Finding the right biaxial strain in the (001) plane for a target density in In2SiGeO7 (Cm)

For In2SiGeO7 (Cm), I searched for the biaxial strain in the (001) plane that sets its density to 5.112 g/cm³, within 0.008 g/cm³, using PBE in VASP. Only the following settings could be computed: 0, +1.2, +2.4 and +3.6 %.

At 0 %, the result is 5.168 g/cm³.

So far the value was too high. It is well established that stretching a crystal usually lowers its density, so the next setting to try was +1.2 %, and it gave 5.110 g/cm³.

That is close enough to the target of 5.112 g/cm³, so the search ends after two runs.